Among 11 crystals that contain mercury, a crystal with a net spin moment per atom of 1.06 μB is sought, with a tolerance of 0.05 μB. Each candidate is calculated in turn, using PBEsol in Quantum ESPRESSO. For each candidate, the density of states near the Fermi level is available from earlier calculations. The table that follows gives these values.

| candidate | structure | DOS within 0.2 eV of the Fermi level (states/eV per atom) |
|---|---|---|
| Mn2Ni4HgSi | R-3m | 0.6 |
| Mn3Hg2O5 | I4/mmm | 0.4 |
| NiHgF3 | cubic perovskite | 0.5 |
| CoHgPb2O4 | P4/mmm | 0.5 |
| Cu2HgSnO4 | I-42m | 0.5 |
| CoHgO2 | R3m | 0.5 |
| MnHgSe2 | P3m1 | 0.1 |
| Mn4HgPb | P-6m2 | 0.9 |
| MnHgSeS | R3m | 0.4 |
| MnHgTeSe | P3m1 | 0.2 |
| TiHg | P4/nmm | 1.0 |

Within crystals that contain mercury, earlier results show a trend. Those whose density of states near the Fermi level is higher mostly have a net spin moment per atom that is smaller. This trend guides which candidate is taken next.

The first candidate is CoHgO2. Its net spin moment per atom comes out as 0.19 μB. A result that is too low calls for a lower density of states near the Fermi level. The candidate MnHgSe2 has 0.1 states/eV per atom. It yields 1.25 μB. A straight line through the last two results puts the target at a density of states near the Fermi level of about 0.2 states/eV per atom. Of the crystals left, MnHgTeSe comes nearest (0.2 states/eV per atom) and gives 1.23 μB. The result is above the target. The next candidate, Mn3Hg2O5, has a higher density of states near the Fermi level of 0.4 states/eV per atom and gives 1.09 μB. This crystal is therefore the one that was sought.